The question considered here is which biaxial strain in the (001) plane gives BaNi2P2 (I4/mmm) a density of 5.676 g/cm³, to within 0.009 g/cm³. It is answered with PBE calculations carried out in GPAW. The set of settings at which calculations were possible is limited to -2, -1, 0, +1 and +2 %.

The starting point is 0 %, for which the calculation returns 5.632 g/cm³.

The value obtained so far is too low. Since stretching a crystal usually lowers its density, the next run uses -2 %, which gives 5.723 g/cm³.

A linear estimate from the last two runs places the target near -1.0 %. The closest setting that can be used is -1 %, and there the value is 5.679 g/cm³.

The result is therefore within the tolerance, and the search concludes.